**Tuning the mean nearest-neighbour distance of Ba (bcc) through the pressure**

For Ba (bcc), the goal is a mean nearest-neighbour distance of 3.81 Å, with a tolerance of 0.03 Å. The setting to vary is the pressure, and each run is a PBEsol calculation in CP2K. The available runs cover 0, 1.5, 3, 4.5 and 6 GPa and nothing in between.

We start at 0 GPa and obtain 4.28 Å.

The value so far is too high. Since pressure usually brings the atoms closer together, the next setting to try is 3 GPa, which gives 3.94 Å.

Treating the change between the last two runs as linear, we expect the target near 4.1 GPa. The run at 4.5 GPa, the nearest available, gives 3.83 Å.

The value meets the target of 3.81 Å within the tolerance. The search is complete after three runs.